### What biaxial strain in the (001) plane gives Hf2TiSiO8 (Cmm2) the density we want?

The aim is to find the biaxial strain in the (001) plane that gives Hf2TiSiO8 (Cmm2) a density of 7.15 g/cm³, within 0.01 g/cm³. This is worked out with a series of calculations using SevenNet-0 in SevenNet 0.13.0. Runs are possible at -3, -2, -1 and 0 %, and at no other settings.

A first calculation at 0 % yields 7.06 g/cm³. With the current value too low, we can use a simple physical fact. Stretching a crystal usually lowers its density. Following this, the search moves to -1 % and obtains 7.15 g/cm³. This is close enough to the target of 7.15 g/cm³, and the search stops.